The density across crystals that contain nitrogen: a search for a set value

The task is to find which of 12 crystals that contain nitrogen has a density of 4.3 g/cm³, within 0.3 g/cm³. The density is calculated for one candidate at a time with PBE in Quantum ESPRESSO. Known values of the mean atomic mass are available for all candidates and are given in the following table.

```
candidate         mean atomic mass (u)
KAgPbN2 (P-4m2)                     76
Co2Cu2N (P4/mmm)                    52
SrTiN2 (P-6m2)                      41
RuWCN (Pmm2)                        78
NbAlN2 (P3m1)                       37
TaNbN2 (P-3m1)                      75
YSc2In2N5 (Immm)                    48
HfWN (Cm)                          125
CaAg2IN (P4/mmm)                    79
Ti2TaN3 (P-6m2)                     53
AlGa2B3N6 (P3m1)                    24
Zr2VCN2 (Immm)                      46
```

The selection relies on a trend seen in earlier results for crystals that contain nitrogen: a higher mean atomic mass mostly accompanies a higher density. The first candidate is Co2Cu2N, with a calculated density of 7.9 g/cm³. The result is too high. The next candidate therefore has a lower mean atomic mass: AlGa2B3N6, at 24 u, which gives 4.5 g/cm³. This lies within the tolerance, which identifies this crystal as the one sought.